Which of 9 crystals of space group R-3m has a lattice thermal conductivity at 300 K of 8 W/(m K), within 1 W/(m K)? We calculate the lattice thermal conductivity at 300 K for one candidate at a time, with PBEsol in VASP 6.6.1.

For each candidate, earlier calculations provide the transverse speed of sound. The following table collects them.

| candidate | transverse speed of sound (km/s) |
|---|---|
| K4ZnP2 | 2.10 |
| NaInS2 | 2.77 |
| Mg3ZnO4 | 4.83 |
| YTlTe2 | 1.77 |
| Y2ScInN4 | 4.17 |
| NaTlO2 | 2.30 |
| Mg2PI | 2.68 |
| RbLaS2 | 2.39 |
| Ca2AsI | 2.32 |

Among crystals of space group R-3m, a higher transverse speed of sound mostly goes with a higher lattice thermal conductivity at 300 K. Earlier results show this. It guides our choice.

First we calculate NaTlO2. Its lattice thermal conductivity at 300 K is 5 W/(m K).

The value is below the target. Next comes Mg2PI, whose transverse speed of sound is higher at 2.68 km/s. The result is 2 W/(m K).

Against the rule of thumb, Mg2PI takes us away from the target. The transverse speed of sound is not the only factor. The search continues. To bring the value up, we picked Y2ScInN4, with a higher transverse speed of sound of 4.17 km/s, and obtained 8 W/(m K).

This is the crystal we want. It took three runs to find it.